At which pressure does the band gap of ZnTe (wurtzite) reach 2.29 eV, within 0.02 eV? Calculations with HSE06 in VASP answer this. The geometries come from an earlier relaxation with PBEsol. We can compute results at 0, 2, 4 and 6 GPa, and at no other setting.

We start at 6 GPa. The result is 2.61 eV. The search started from an extreme setting. That run gave a value that was too high. All remaining settings therefore lie on one side. The next choice was 4 GPa, which gave 2.57 eV. The value moved the right way but has not reached the target. We continue to 2 GPa. It yields 2.48 eV. The last step went the right way but not far enough. So the next run is at 0 GPa, further on. It gives 2.29 eV. This meets the target of 2.29 eV within the tolerance. The search ends after four runs.